Which of 10 crystals that contain tin has an effective hole mass of 0.514 mₑ, within 0.020 mₑ? We calculate the effective hole mass with GLLB-SC in GPAW 26.7.0, one candidate at a time. Before these calculations, the crystal structures were relaxed with r2SCAN+rVV10. We know the minimum direct gap of each candidate from earlier calculations, and the table shows these values.

```
candidate,structure,minimum direct gap (eV)
Sn2SeS,Pmc2_1,1.5
Sn4Se3S,Pm,1.4
SnO,Pmn2_1,3.1
ZrSn2Se3S3,Cm,1.4
GeSnSeS,Pm,1.5
Ge7SnSe8,Cm,1.5
Ge2Sn2Te3Se,Pm,0.9
HfSn2Se3S3,Cm,1.5
SnPbSeS,Amm2,1.4
SnSe,Pnma,1.4
```

Among crystals that contain tin, a larger minimum direct gap mostly goes with a larger effective hole mass, as earlier results show. The search uses this to choose its candidates. For SnPbSeS, the first candidate, the calculated effective hole mass is 0.188 mₑ. Since the value is too low, we choose Sn2SeS, with a larger minimum direct gap of 1.5 eV. The calculation gives 0.521 mₑ. The crystal thus fulfils the condition, and the search ends after two runs.